The question is at which biaxial strain in the (0001) plane the volume per atom of SiO2 (P3_221) reaches 12.09 Å³, within 0.03 Å³. I answered it with BKS calculations in LAMMPS. The available settings for runs are -3, -2, -1 and 0 %, and no others.

The first run, at 0 %, gives 12.71 Å³. The value so far is too high. Since stretching a crystal usually gives it more volume, the next run was -2 %, which gave 12.30 Å³.

From a straight line through the last two points, the target falls at about -3.0 %. At -3 %, the nearest setting, the result is 12.09 Å³. At -3 % the result, 12.09 Å³, meets the target of 12.09 Å³. That took three runs.